## Tuning the mean nearest-neighbour distance of NiIBr (single layer) by share of Ni replaced by Fe

Runs with PBEsol in GPAW 26.7.0 search for the share of Ni replaced by Fe that brings the mean nearest-neighbour distance of NiIBr (single layer) to 2.597 Å, within 0.003 Å. Runs are possible only at 0, 25, 50, 75 and 100 %.

At 25 %, the first result is 2.589 Å. Too low so far. With a single point the direction is unknown, so 75 % is tried next, giving 2.620 Å.

The target lies between the results at 25 % and 75 %. So 50 %, between them, comes next. It gives 2.597 Å. Close enough to 2.597 Å. The search stops after three runs.

All runs described above are listed below in the order they were made.

| share replaced (%) | mean nearest-neighbour distance (Å) |
|---|---|
| 25 | 2.589 |
| 75 | 2.620 |
| 50 | 2.597 |